### Finding the strain along [001] under uniaxial stress at which SrCaZrTiO6 (P-42c) has the desired mean nearest-neighbour distance

Calculations with r2SCAN+D3(BJ)-ATM, run in the unnamed plane-wave code, are used to find the strain along [001] under uniaxial stress that gives SrCaZrTiO6 (P-42c) a mean nearest-neighbour distance of 2.094 Å within 0.001 Å. Runs may be made at -1, 0, +1 and +2 %. No other settings are possible.

The initial run at 0 % gives a value of 2.088 Å.

The value obtained is too low. Physically, stretching a crystal usually moves its atoms apart. The search accordingly proceeds to +2 %, with a result of 2.100 Å.

The last two runs, joined by a straight line, point to about +1.0 %. At +1 %, the nearest setting available, the result is 2.094 Å.

This is within the tolerance, and the search ends here.